Search over biaxial strain in the (001) plane for the density of Nb2CN (P4/mmm)

The aim is the biaxial strain in the (001) plane at which Nb2CN (P4/mmm) has a density of 8.09 g/cm³, within 0.01 g/cm³. Runs with r2SCAN in the unnamed code are used to find it. Runs are available only at -1, -0.5, 0, +0.5 and +1 %.

The first run, at 0 %, gives 8.00 g/cm³.

So far the value was too low. The next setting, −1 %, lies on the side indicated by the fact that stretching a crystal usually lowers its density. Its result was 8.13 g/cm³.

A straight line through the last two runs reaches the target at about −0.69 %. The nearest available setting, −0.5 %, gives 8.06 g/cm³.

Settings −1 % and −0.5 % are neighbours, and the target of 8.09 g/cm³ lies between their results. Neither result falls within the tolerance. The closest is −0.5 %, with 8.06 g/cm³. A linear interpolation between the two reaches the target at about −0.71 %.